**Finding a target isotopically pure lattice thermal conductivity at 300 K among crystals that contain lithium**

It is to be determined which of 10 crystals that contain lithium reaches an isotopically pure lattice thermal conductivity at 300 K of 3.10 W/(m K), with a tolerance of 0.50 W/(m K). The calculations are run one candidate at a time in VASP, with PBEsol. For reference, transverse speed of sound is listed below for all candidates, taken from calculations made earlier.

| candidate | structure | transverse speed of sound (km/s) |
|---|---|---|
| LiNbS2 | P6_3/mmc | 3.8 |
| NaLi2LaSb2 | P-3m1 | 2.6 |
| Li4SeS | P4/mmm | 3.6 |
| LiPbBO4 | I-4 | 2.4 |
| NaLi2P | Heusler | 4.0 |
| RbLiSe | P4/nmm | 2.0 |
| LiSnBO4 | I-4 | 3.1 |
| BaLiBi | P-6m2 | 1.8 |
| LiInS2 | R-3m | 2.9 |
| Li2ZrN2 | P-3m1 | 5.2 |

Previous calculations on crystals that contain lithium mostly show a higher isotopically pure lattice thermal conductivity at 300 K for those with a higher transverse speed of sound. The search was guided accordingly.

The first candidate is Li4SeS, for which 8.62 W/(m K) is obtained. With the result above the target, LiPbBO4 is calculated next, as its transverse speed of sound of 2.4 km/s is lower. This yields 6.74 W/(m K). Too high a value is found, so the search moves to a lower transverse speed of sound. For BaLiBi, with 1.8 km/s, 3.09 W/(m K) is obtained. The target of 3.10 W/(m K) is met within the tolerance, so this crystal is the one that was looked for.